Using PBE in VASP 6.6.1, the volume per atom is calculated for candidates from 11 crystals that contain phosphorus in turn until one lies within 0.5 Å³ of 20.7 Å³.

The following table gives the known mean atomic mass of each candidate.

| candidate | structure | mean atomic mass (u) |
|---|---|---|
| VBe2P3 | P-3m1 | 27.0 |
| Al2P | rutile | 28.3 |
| SnP2 | R-3m | 60.2 |
| InP | I4mm | 72.9 |
| AlGa3P4 | Amm2 | 45.0 |
| SnP2 | P6_3/mmc | 60.2 |
| P3N | Cu3Au type | 26.7 |
| GaSb5P | F-43m | 101.4 |
| Ta3P2 | P-3m1 | 121.0 |
| AlB2P3 | P6/mmm | 23.6 |
| Sc2GaP3 | P-6m2 | 42.1 |

Earlier results for crystals that contain phosphorus show that those with a higher mean atomic mass mostly have a larger volume per atom. This guides the choice of the next candidate.

The search starts with SnP2 (P6_3/mmc), which gives 25.4 Å³.

The value exceeds the target, so the search moves to a lower mean atomic mass. Sc2GaP3, at 42.1 u, gives 17.7 Å³.

Joining the two most recent results by a straight line indicates a mean atomic mass of about 49.2 u. Among those left, AlGa3P4 (45.0 u) lies nearest and gives 20.9 Å³.

This crystal meets the target, which ends the search.